## Finding the biaxial strain in its plane that gives Bi4Te3Se3 (single layer) the wanted band gap

The task is to determine the biaxial strain in its plane that brings the band gap of Bi4Te3Se3 (single layer) to 0.736 eV ± 0.010 eV, by calculations with WC in FLEUR MaX-R8.1. Relaxation of the structures was done separately, with PBE, before the present calculations. The accessible settings are limited to 0, +0.75, +1.5 and +2.25 %.

Run one is made at 0 % and gives 0.809 eV. A value too high at the extreme setting leaves settings on one side only. Of these, +1.5 % comes next. Its result is 0.674 eV.

A linear estimate from the last two results puts the target near +0.81 %. The closest setting available, +0.75 %, gives 0.739 eV. This is within the tolerance, and the search ends.